The search looks among 10 films with (0001) faces for one with a work function of 5.4 eV, to within 0.1 eV. Candidates are calculated one after the other with PBEsol in VASP. Earlier calculations provide the mean nearest-neighbour distance for all candidates, shown in the table.

| candidate | crystal structure | film | mean nearest-neighbour distance (Å) |
|---|---|---|---|
| Ni(0001) | – | 12 Å, Ni at the surface | 2.43 |
| LuAl3(0001) | P6_3/mmc | 9.2 Å | 2.83 |
| Cd(0001) | hcp | 16.9 Å | 2.94 |
| Ga2InAu2(0001) | P6_3/mmc | 19.3 Å | 2.63 |
| Cu3Sn(0001) | P6_3/mmc | 4.2 Å | 2.58 |
| Co3Ir2(0001) | – | 10 Å, Ir at the surface | 2.44 |
| TaMo4(0001) | R-3m | 9.1 Å | 2.57 |
| NiSi2(0001) | CdI2 type | 21.2 Å | 2.36 |
| In2Pt3(0001) | P6_3/mmc | 20.6 Å | 2.73 |
| NbGe2(0001) | P6_222 | 6.8 Å | 2.67 |

In earlier results for films with (0001) faces, mean nearest-neighbour distance and work function have mostly moved in opposite directions, a larger mean nearest-neighbour distance going with a smaller work function. This helps decide which candidate to try.

The calculation for Ga2InAu2(0001), the first candidate, gives 4.2 eV. Too low, so NiSi2(0001) is tried next, with a smaller mean nearest-neighbour distance of 2.36 Å. Its result is 5.4 eV. Since the value is within the tolerance, this crystal is the answer, and no further crystals need to be checked.